The question was at which pressure the density of ScNi (CsCl type) reaches 6.36 g/cm³, within 0.02 g/cm³. It was answered by calculations with LDA in GPAW 26.7.0. Runs can only be carried out at the following settings: 0, 4, 8 and 12 GPa.

At 8 GPa, the first run gave 6.21 g/cm³. The run so far gave a value that is too low, and pressure raises the density. This points towards 12 GPa, which was run next and gave 6.36 g/cm³. This agrees with the target of 6.36 g/cm³ within the tolerance. In total, two runs were made.